## Which of the crystals that contain zinc has the wanted minimum direct gap

This section searches 16 crystals that contain zinc for one with a minimum direct gap of 2.79 eV. A deviation of 0.20 eV is allowed. Each candidate is calculated separately with GLLB-SC in GPAW 26.7.0. A relaxation with PBEsol was done first. The calculations here use the resulting structures. For all candidates, the mean atomic mass is already available. The following table lists it.

| candidate | structure | mean atomic mass (u) |
|---|---|---|
| ZnF2 | P6_222 | 34.5 |
| Zn3Cd3SeS5 | P3m1 | 64.4 |
| ZnHgS2 | R3m | 82.5 |
| Zn2HgTe3 | P3m1 | 119.0 |
| ZnCd3Se2S2 | Cm | 78.1 |
| Zn2CdSe2S | P3m1 | 72.2 |
| CdZnS2 | R3m | 60.5 |
| ZnPbPF | P4/nmm | 80.6 |
| ZnCd2Te3 | Imm2 | 112.2 |
| Zn3Se2S | P3m1 | 64.4 |
| ZnPbSeS | R3m | 95.9 |
| Zn3P2O8 | P2_1/c | 29.7 |
| Zn3Cd2HgSe6 | P3m1 | 91.3 |
| ZnCd7Te8 | P3m1 | 117.1 |
| ZnIn2S4 | spinel | 60.5 |
| Zn4SiGeO8 | I-4 | 35.0 |

Among crystals that contain zinc, a higher mean atomic mass mostly goes with a smaller minimum direct gap. This is known from earlier results. It helps us choose the next candidate.

The first candidate is ZnCd3Se2S2. Its minimum direct gap comes out as 2.04 eV.

The last result is below the target. So I looked for a lower mean atomic mass. Zn3Cd3SeS5 has a mean atomic mass of 64.4 u and gives 2.39 eV.

The value lies below the target. A crystal with a lower mean atomic mass is therefore next. This is CdZnS2, at 60.5 u. The result is 2.66 eV.

The target of 2.79 eV is met within the tolerance. The search over crystals took three runs.